**Crystals that contain zinc: search by maximum zone-centre phonon frequency without LO shift**

Among 9 crystals that contain zinc, we look for a maximum zone-centre phonon frequency without LO shift of 687.3 cm⁻¹, within 20.0 cm⁻¹. One candidate at a time, r2SCAN calculations in the unnamed plane-wave code give the maximum zone-centre phonon frequency without LO shift.

We start from the bulk modulus of each candidate, which earlier calculations provide. These values appear in the table below.

```
candidate             bulk modulus (GPa)
Zn2CdO3 (P6_3mc)                     129
MgZnSn2O6 (R3)                       164
ZnCu2GeSe4 (I-42m)                    68
MgZnHgO3 (P3m1)                      117
ZnGeN2 (R3m)                         167
Cu2ZnSnS4 (I-42m)                     77
ZnCdO2 (P4/mmm)                      165
ZnCdSnO4 (Pmma)                      153
Zn2Ge (antifluorite)                  74
```

We choose candidates using a trend from earlier results for crystals that contain zinc: where the bulk modulus is higher, the maximum zone-centre phonon frequency without LO shift is mostly higher.

We begin with Zn2Ge and obtain a maximum zone-centre phonon frequency without LO shift of 163.0 cm⁻¹.

The value falls short, and ZnGeN2 (bulk modulus 167 GPa, which is higher) comes next, giving 793.2 cm⁻¹.

Fitting a straight line to the last two results gives about 151 GPa for the bulk modulus. The closest candidate left is ZnCdSnO4 (153 GPa), which yields 696.9 cm⁻¹.

This crystal meets the target of 687.3 cm⁻¹, so the search ends after three runs.